Among 14 films that contain aluminium, we looked for a crystal whose ionisation energy came to 6.65 eV, to within 0.05 eV, running PBE0@PBE in GPAW for one candidate at a time. The geometries came from an earlier relaxation with PBE.

From earlier calculations we already had the band gap of each candidate, listed below.

| candidate | crystal structure | film | band gap (eV) |
|---|---|---|---|
| Al3BP4(010) | Cm | 7.4 Å | 3.03 |
| Al8SbAs4P2N(11-20) | – | 8 Å, N at the surface | 2.57 |
| Al3As2P(11-20) | P3m1 | 6.0 Å | 1.68 |
| AlGaIn2N4(11-20) | P3m1 | 8.4 Å | 2.46 |
| Al2O3(100) | C2/m | 17.4 Å | 6.77 |
| AlGa2As2P(11-20) | P3m1 | 8.0 Å | 2.49 |
| Al2SbAs(11-20) | R3m | 10.6 Å | 1.73 |
| Al2SbP(11-20) | R3m | 4.1 Å | 3.22 |
| Al3PN2(110) | Cmc2_1 | 15.1 Å | 3.98 |
| AlGa4P5(100) | – | 9 Å, Ga at the surface | 2.54 |
| AlAgSeS(010) | Cc | 8.3 Å | 3.49 |
| AlB2P3(110) | Cmc2_1 | 5.2 Å | 2.26 |
| Al2GaP3(010) | Imm2 | 11.7 Å | 2.63 |
| Al2AsP(010) | Cm | 6.0 Å | 1.65 |

Earlier work on films that contain aluminium had shown that a larger band gap mostly meant a higher ionisation energy, so we chose accordingly. Our first calculation was for AlGaIn2N4(11-20) and gave an ionisation energy of 6.49 eV. To bring the value up, the next pick had a larger band gap. It was Al8SbAs4P2N(11-20), whose band gap was 2.57 eV, and the result was 5.96 eV. Against the rule, Al8SbAs4P2N(11-20) ended up further from the target, a reminder that band gap was not everything. We carried on. Since the result was below the target, we moved to a larger band gap and took Al3PN2(110) (3.98 eV), which gave 6.63 eV. So this crystal was the one, and the search ended.